I looked for a crystal among 13 crystals that contain silicon whose volume per atom is 24.1 Å³ to within 0.8 Å³, computing one at a time with HSE06 in VASP. For all candidates the mean atomic mass is known already:

\begin{tabular}{lrr}
\hline
candidate & structure & mean atomic mass (u) \\
\hline
CdCu2SiTe4 & Ama2 & 97 \\
CdSiO3 & R-3 & 38 \\
Cd2SiGeAs2P2 & P1 & 67 \\
ZnAg2SiTe4 & I-4 & 102 \\
Ag2HgSiTe3O & Cm & 105 \\
Zn2SiO4 & Cmmm & 32 \\
Si3N4 & P6\_3/m & 20 \\
Si3SnO8 & P3m1 & 28 \\
SiN2 & Pa-3 & 19 \\
In2CdSiAs4 & I-42m & 84 \\
Si6Ge5C & P31m & 45 \\
ZnSiSbAs & I2\_12\_12\_1 & 73 \\
Ni2Si & antifluorite & 48 \\
\hline
\end{tabular}

Among crystals that contain silicon, those with a higher mean atomic mass have mostly had a larger volume per atom in earlier results. That guides which candidate to try.

First candidate Si6Ge5C, result 18.9 Å³.

Too low. A higher mean atomic mass should help, so the next candidate is ZnSiSbAs, with a mean atomic mass of 73 u. It gives 24.5 Å³.

That is the one, so no further candidates need to be checked.